## Finding the biaxial strain in the (11-20) plane that sets the volume per atom of AlGaBAs3 (P3m1)

We look for the biaxial strain in the (11-20) plane at which AlGaBAs3 (P3m1) has a volume per atom of 20.210 Å³. A deviation of up to 0.060 Å³ is accepted. Each run is a PBEsol calculation with GPAW. The list of possible settings is fixed: 0, +1, +2 and +3 %. Runs at other settings are not possible.

Starting point: +2 %. This gives 20.396 Å³.

The last result is too high. The relevant physics is that stretching a crystal usually gives it more volume. +1 % lies on the side this suggests. Its result is 20.103 Å³.

No setting reaches the target of 20.210 Å³. The results for +1 % and +2 % lie on either side of it. Neither is within the tolerance. The closest is +1 %, with 20.103 Å³. A straight line between the two results reaches the target at about +1.4 %.